There are 16 crystals that contain caesium to choose from, and the one wanted has a maximum zone-centre phonon frequency without LO shift of 156 cm⁻¹, to within 30 cm⁻¹. Its maximum zone-centre phonon frequency without LO shift is found by calculations with PBE in VASP, done for one candidate after another.

Earlier calculations give the volume per atom for every candidate, as shown in the following table.

```
candidate          structure  volume per atom (Å³)
CsSnI2Cl                Pmmm                 44.01
Cs3IBr2                P-6m2                 53.62
Cs2PtBr6               Fm-3m                 37.52
Cs2Rb2PBr               R-3m                 51.56
CsNaHI                  P4mm                 38.14
Cs2PdCl6               Fm-3m                 32.59
Cs2InAgCl6             Fm-3m                 30.23
Cs2GeF6                Fm-3m                 21.48
CsHgCl3     cubic perovskite                 31.53
Cs2InAgI6              Fm-3m                 43.45
CsMgCl3             P6_3/mmc                 30.06
Cs2TaNbS6              Fm-3m                 24.03
Cs2BrF                  R-3m                 38.11
Cs2NaLuCl6             Fm-3m                 31.72
CsHf2InO6             P4/mmm                 14.27
CsH                CsCl type                 28.72
```

For crystals that contain caesium, previous calculations suggest that a larger volume per atom usually goes together with a smaller value of the maximum zone-centre phonon frequency without LO shift. The search made use of this trend.

The search starts with CsSnI2Cl, which gives 111 cm⁻¹. The result lies below the target, so Cs2InAgI6 is tried next, as its volume per atom is smaller (43.45 Å³). It gives 114 cm⁻¹. The value is too low. The next choice is therefore Cs2BrF, which has a smaller volume per atom of 38.11 Å³, and its result is 141 cm⁻¹. This is within the tolerance of the target, so this crystal is the one that was looked for.